# Selection of a crystal by mean nearest-neighbour distance from crystals that contain zirconium

The question is which of 10 crystals that contain zirconium has a mean nearest-neighbour distance of 2.31 Å, within 0.03 Å. The mean nearest-neighbour distance is calculated with LDA in GPAW, one candidate at a time.

For all candidates, the mean atomic mass is known beforehand, as shown below.

| candidate | mean atomic mass (u) |
|---|---|
| ZrInNi2 (Heusler) | 81 |
| ZrAlPd2 (Heusler) | 83 |
| ZrHfSiGeO8 (I-4m2) | 42 |
| Zr4CdSnC2 (P-6m2) | 78 |
| ZrHfTi2N4 (P2/m) | 53 |
| ZrNbSiGe (Pmm2) | 71 |
| ZrSnO4 (P-3m1) | 46 |
| Ca2ZrTiO6 (P4/mmm) | 32 |
| ZrTiI2N2 (Pmm2) | 70 |
| Zr3Hg (Pm-3n) | 119 |

In earlier results for crystals that contain zirconium, the mean atomic mass and the mean nearest-neighbour distance mostly rise together, and this relation guided which candidate came next.

A calculation for ZrHfTi2N4, the first candidate, yields 2.13 Å.

The value being too low, the search turns to ZrTiI2N2, which has a higher mean atomic mass (70 u). Its calculated value is 2.31 Å.

Its result meets the target of 2.31 Å within the tolerance, which identifies it as the crystal sought.